Among 16 crystals that contain boron, we look for an elastic constant C44 of 185.2 GPa, to within 7.0 GPa, running r2SCAN in VASP 6.6.1 for one candidate after another.

Each candidate's formation energy, known from earlier calculations, is shown in the table.

| candidate | structure | formation energy (eV/atom) |
|---|---|---|
| InBSbN | P3m1 | 0.0709 |
| YB6 | Pm-3m | -0.4669 |
| AlB2PN2 | P3m1 | -0.7283 |
| TiB2 | P6/mmm | -1.1048 |
| YB2C2 | P4/mbm | -0.5903 |
| In2BAsP2 | I-4m2 | -0.0112 |
| GaBSb2 | P-4m2 | 0.2004 |
| ScB2 | P6/mmm | -0.9008 |
| GaBN2 | P-4m2 | -0.6664 |
| AlB2 | P6/mmm | -0.0497 |
| ThLaRu6B4 | P6/mmm | -0.5016 |
| B3P2N | P3m1 | -0.3194 |
| InBPN | P3m1 | -0.2565 |
| BSb | zinc blende | 0.3182 |
| B2AsP | P-4m2 | -0.2849 |
| CaB6 | Pm-3m | -0.4762 |

For crystals that contain boron, a higher formation energy has mostly gone with a lower elastic constant C44 in earlier results. The choice is guided by that.

The first candidate is AlB2, and its elastic constant C44 comes out as 46.9 GPa.

Below target, so the search moves to a lower formation energy: AlB2PN2 at -0.7283 eV/atom gives 140.6 GPa.

Linear estimate: a formation energy near -1.0513 eV/atom. The closest remaining candidate is TiB2 at -1.1048 eV/atom, which yields 263.6 GPa.

Drawing a straight line through the last two points suggests a formation energy of roughly -0.8648 eV/atom, so ScB2 (-0.9008 eV/atom) is next. It gives 188.2 GPa.

With a result matching 185.2 GPa, this crystal is the one looked for. It took four runs.